**Determination of the biaxial strain in the (010) plane at which Pd4Si3Ge (Pm) attains a specified volume per atom**

This entry documents a search for the biaxial strain in the (010) plane at which Pd4Si3Ge (Pm) attains a volume per atom of 15.412 Å³ (tolerance 0.009 Å³), using SevenNet-l3i5 in SevenNet. Results exist for the settings -3, -2, -1 and 0 % only. Intermediate settings were not computed.

At 0 %, the initial calculation yields 15.533 Å³.

As stretching a crystal usually gives it more volume, and the value obtained so far was too high, the search continued with -2 %. The result was 15.412 Å³. The result is close enough to 15.412 Å³, so no further runs are needed. The search took two runs.